Locating the thickness of a hydrogen-capped film with (100) faces at which SiGe (Pmma) reached the desired electron affinity

In this section, the thickness of a hydrogen-capped film with (100) faces was sought at which the electron affinity of SiGe (Pmma) reached 3.45 eV to within 0.03 eV. The runs were made with PBE in Quantum ESPRESSO 7.5. Relaxation of the crystal structures had been carried out earlier, with PBEsol. Calculations could be performed at 3.9, 5.9, 7.9 and 9.8 Å, and at these settings alone.

Starting at 3.9 Å, the calculation gave 2.84 eV. The opening run sat at the limit of the available settings and fell short of the target. With every remaining setting lying on one side, 5.9 Å followed and gave 3.17 eV. The previous step had fallen short of the target while going in the right direction, so 7.9 Å was taken next. It gave 3.32 eV. Since the last step had moved toward the target without reaching it, the search went on to 9.8 Å. This gave 3.44 eV. Since the value was within the tolerance, the search concluded, having required four runs in all.